I looked for a crystal with a mean nearest-neighbour distance of 2.0986 Å, within 0.0200 Å, among 11 crystals that contain aluminium, working through them one at a time with SevenNet-l3i5+D3(BJ) in SevenNet. The mean atomic mass, which did not need calculating, is given for each candidate in the table below.

| candidate | structure | mean atomic mass (u) |
|---|---|---|
| Al2AsP | R3m | 39.96 |
| Al5AsP4 | R3m | 33.37 |
| ScAl2GaN4 | P-42m | 28.08 |
| AlGa4As4P | Cm | 63.65 |
| Zn2AlAgS4 | I-42m | 49.23 |
| Y3AlO6 | R3 | 38.97 |
| AlAs | wurtzite | 50.95 |
| LaScAl2O6 | I-42m | 33.38 |
| Al3P2N | P3m1 | 26.15 |
| Sc2AlGaS6 | Cm | 37.90 |
| AlP | zinc blende | 28.98 |

The choice was guided by earlier results for crystals that contain aluminium, where those with a higher mean atomic mass mostly also have a larger mean nearest-neighbour distance.

1. I started with Al2AsP, whose mean nearest-neighbour distance came out at 2.3798 Å.
2. Being too high, the result pointed to a crystal with a lower mean atomic mass. That was Al3P2N, at 26.15 u, with a result of 2.1072 Å.

This is therefore the crystal the search was meant to find, reached after two runs.